**Screening crystals of two elements by band gap**

Among 10 crystals of two elements, the target is a band gap of 0.971 eV to within 0.200 eV. Calculations use G0W0@PBE in VASP and treat one candidate at a time. The geometries come from a prior relaxation with r2SCAN+D3(BJ). Already available is the mean atomic mass of every candidate, as shown below.

| candidate | mean atomic mass (u) |
|---|---|
| HCl (Cmc2_1) | 18.2 |
| HgBr2 (Cmc2_1) | 120.1 |
| PBr3 (P6_3) | 67.7 |
| Bi2S3 (R-3m) | 102.8 |
| TeBr (C2/m) | 103.8 |
| ZrBr4 (P2/c) | 82.2 |
| GaSe (C2/m) | 74.3 |
| H2S (P4_2nm) | 11.4 |
| GaTe (R3m) | 98.7 |
| PI3 (P6_3) | 102.9 |

The search draws on a trend seen earlier for crystals of two elements: a higher mean atomic mass mostly comes with a smaller band gap. The search begins with GaSe, which gives 1.588 eV. To bring the value down, GaTe is chosen for its higher mean atomic mass of 98.7 u. It yields 1.028 eV. This is the crystal the search was looking for.